We want to find the strain along [001] under uniaxial stress at which LiGaO2 (P4/mmm) has a density of 5.346 g/cm³, to within 0.005 g/cm³, using PBEsol calculations in GPAW. Calculations are available only at the following settings: -3, -2, -1 and 0 %.

The first run, at 0 %, gives 5.284 g/cm³.

With the result too low, we can rely on a simple physical fact: stretching a crystal usually lowers its density. The setting that this suggests next is −2 %, and it gives 5.345 g/cm³.

Since this agrees with 5.346 g/cm³ within the tolerance, the search is complete after two runs.